### Tuning Na4TeO5 (P-1) to a chosen minimum direct gap by varying the pressure

Using VASP 6.6.1 with PBE, we search for the pressure at which Na4TeO5 (P-1) has a minimum direct gap of 2.84 eV, to within 0.04 eV. Runs can be done at 0, 4, 8, 12 and 16 GPa, but not at any setting in between or beyond.

The first run, at 8 GPa, gives 2.51 eV. That is too low, and one run does not show which way to go, so a second run is made at 4 GPa. It gives 2.31 eV.

A straight line through the last two runs reaches the target at about 14.6 GPa. The nearest available setting is 16 GPa, which gives 2.83 eV. That is close enough to the target of 2.84 eV, so the search ends after three runs.

Here is the full list of runs, kept in the order in which we made them.

\begin{tabular}{lr}
\hline
pressure (GPa) & minimum direct gap (eV) \\
\hline
8 & 2.51 \\
4 & 2.31 \\
16 & 2.83 \\
\hline
\end{tabular}